Which of these 10 crystals that contain selenium has a density of states near the Fermi level of 0.261 states/eV per atom, within 0.010 states/eV per atom? The density of states near the Fermi level is calculated for one candidate at a time with PBE+SOC in GPAW 26.7.0. The geometries used here had been relaxed with PBE+D3(BJ) first.

The table below gives the mean atomic mass of each candidate, which is known beforehand.

| candidate | structure | mean atomic mass (u) |
|---|---|---|
| ZrTeSe | P3m1 | 99 |
| Ga2SeS2 | P-3m1 | 57 |
| TiMoSe4 | P-6m2 | 77 |
| ReWSe4 | Cm | 114 |
| In2SeS2 | P-3m1 | 75 |
| ZrTiSe4 | P2/m | 76 |
| NbMoSe4 | P-6m2 | 84 |
| ReMoSe4 | P-6m2 | 100 |
| NbTeSe | P6_3mc | 100 |
| TiSeS | P3m1 | 53 |

We can use a trend seen before in crystals that contain selenium: a higher mean atomic mass mostly comes with a higher density of states near the Fermi level. It points to the next candidate. For ReMoSe4, the first candidate, the calculation gives 0.564 states/eV per atom. The last result sits above the target. Next comes In2SeS2, with its lower mean atomic mass of 75 u, and it gives 0.334 states/eV per atom. The result is too high. We move to Ga2SeS2, whose mean atomic mass is lower at 57 u, and get 0.361 states/eV per atom. Against the rule of thumb, Ga2SeS2 ends up further from the target. The mean atomic mass is not the only thing that matters here. Since the result is too high, we turn to TiSeS, which has a lower mean atomic mass (53 u). It gives 0.255 states/eV per atom. That fits the target of 0.261 states/eV per atom. The crystal is found after four runs.